Among 10 crystals of space group P2, which one reaches a band gap of 4.9 eV, within 0.1 eV? Calculations with GLLB-SC in GPAW 26.7.0 go through them one at a time. Structure relaxation was done separately, with PBE+D3(BJ), ahead of the calculations reported here. For every candidate, the mean atomic mass is known in advance, as the table shows.

| candidate | mean atomic mass (u) |
|---|---|
| ZrBr2Cl2 | 64.4 |
| ZrHfI8 | 128.5 |
| ZrHfCl8 | 55.3 |
| Zn2AsBr | 71.4 |
| ZrHfI4Cl4 | 91.9 |
| ZrHfBr8 | 90.9 |
| ZrHfF8 | 42.2 |
| ZrHfBr4Cl4 | 73.1 |
| ZrSnCl8 | 49.4 |
| ScTaCl8 | 51.0 |

In earlier results for crystals of space group P2, a smaller band gap mostly came with a higher mean atomic mass, so the mean atomic mass serves as a guide.

Candidate one is ZrHfCl8, and it gives 6.1 eV.

Too high, so the next pick has a higher mean atomic mass. That is ZrBr2Cl2, at 64.4 u, and it comes out at 4.9 eV.

That is a match, which ends the search after two runs.